# Share of Br replaced by Cl and the volume per atom of Rb2InAgBr6 (Fm-3m)

The aim was to find the share of Br replaced by Cl at which the volume per atom of Rb2InAgBr6 (Fm-3m) reached 28.6 Å³, within 0.2 Å³. Each run was a revPBE+D3(BJ) calculation in CP2K 2026.2. Runs were possible only at 0, 16.7, 50, 83.3 and 100 %.

The starting point was 16.7 %, where the value came out as 32.5 Å³. The result lay above the target, and a second point was needed to find the direction. At 0 % the value was 33.3 Å³. The straight line through the two latest points met the target at about 98 %. At 100 %, the nearest available setting, the result was 28.6 Å³. That value was close enough to 28.6 Å³, and the search stopped there, having taken three runs.